**Tuning the mean nearest-neighbour distance of Al5GaN6 (P31m) by varying the share of Al replaced by In**

The question is at which share of Al replaced by In the mean nearest-neighbour distance of Al5GaN6 (P31m) reaches 1.96 Å, within 0.01 Å. I answered it with PBEsol calculations in VASP. Only 0, 20, 60, 80 and 100 % are available as settings for the runs.

The first run is at 100 % and gives 2.07 Å.

The first result, taken at the outermost setting, exceeded the target. The search can only move one way from there, so 60 % followed, giving 1.97 Å.

That result is within the tolerance of the target, which ends the search.